At which share of N replaced by C does the mean nearest-neighbour distance of NbN (NiAs type) reach 2.2134 Å, within 0.0010 Å? Calculations with PET-OMAD-S in UPET 0.3.1 answer this question. Runs are restricted to 0, 33.3, 66.7, 83.3 and 100 %, and no intermediate settings can be computed.

With the first setting, 33.3 %, the value is 2.2000 Å.

With the value below the target and only one run so far, a second run at 83.3 % is needed. It yields 2.2135 Å. This lies within the tolerance, and the search ends here.